This search looked for a crystal among 10 crystals of space group I4mm whose mean nearest-neighbour distance came to 2.113 Å within 0.020 Å, calculating each candidate in turn with PBEsol in GPAW 26.7.0. The candidates and their known values of mean atomic mass were as follows.

```
candidate  mean atomic mass (u)
YCu2SiGe                   63.3
BaCuSnS4                   64.0
NaLaTiO4                   39.1
BaIn2AgRh                 115.5
TiTaNbC3                   59.6
BaCuSnO4                   54.8
SnP                        74.8
LaIrGe3                   109.8
BaFe2SbP                   80.4
BaNi2BiAs                 107.7
```

The choice of candidates followed earlier results for crystals of space group I4mm, in which a higher mean atomic mass mostly came with a larger mean nearest-neighbour distance. BaIn2AgRh was calculated first and gave 2.845 Å. The value lay above the target. NaLaTiO4, with a lower mean atomic mass of 39.1 u, was calculated next and gave 2.058 Å. The value lay below the target. BaCuSnO4, with a higher mean atomic mass of 54.8 u, was calculated next and gave 2.103 Å. This crystal was the one sought, and no further candidates were examined.